Tuning the mean nearest-neighbour distance of TiVMo2N4 (P-6m2): a search over shear strain between [11-20] and [0001]

The mean nearest-neighbour distance of TiVMo2N4 (P-6m2) is calculated at several values of shear strain between [11-20] and [0001] with PBEsol in VASP 6.6.1, until it reaches 2.112 Å to within 0.001 Å. Results can only be obtained for 0, +0.75, +1.5 and +2.25 %.

The search begins at +0.75 %, which gives 2.105 Å.

This is too low, and a single run does not show which way to move, so a second run is made at 0 %. It gives 2.112 Å.

As this is within the tolerance around the target, the search ends.